Using PBE+D3(BJ) in VASP, we searched for the biaxial strain in the (001) plane that brings the density of WMoTe4 (Pm) to 9.004 g/cm³, with a tolerance of 0.008 g/cm³. The set of settings we were able to run comprises -3, -2, -1 and 0 % and nothing else.

The first run, at 0 %, gave 8.933 g/cm³. The value obtained so far was too low, and since stretching a crystal usually lowers its density, the search moved to −2 %, which gave 9.005 g/cm³. This lies within the tolerance, so the search ended here after two runs.